# Finding the thickness of a film with (110) faces that gives TaC (rock salt) a target surface energy

This section searches for the thickness of a film with (110) faces at which TaC (rock salt) has a surface energy of 3.44 J/m², within 0.01 J/m². The runs use r2SCAN in VASP. The data set covers 4.7, 7.8, 11 and 14.1 Å and no intermediate settings.

The search opens with a run at 14.1 Å, which gives 3.37 J/m².
A first run at the edge of the range gave a value that was too low. Because settings remain on one side only, 11 Å is tried next. It gives 3.39 J/m².
Since the direction was right but the step too small, 7.8 Å comes next, with 3.44 J/m².
This is within the tolerance, so the search ends here.